This part of the work searches over biaxial strain in the (0001) plane for LiYPCl (R3m) until its band gap matches 1.903 eV to within 0.009 eV, using AM05 calculations in VASP 6.6.1. All geometries come from an earlier relaxation with PBE+D3(BJ). The available settings are 0, +0.75, +1.5 and +2.25 %, and nothing in between can be run.

At 0 %, the starting point, the result is 1.840 eV. A value that is too low from the very end of the range narrows things down to one side. Our next run therefore used +0.75 %, and it returned 1.904 eV. With that inside the tolerance, we can stop. The search used two runs altogether. If we interpolate between the runs, a value of exactly 1.903 eV corresponds to about +0.738 %.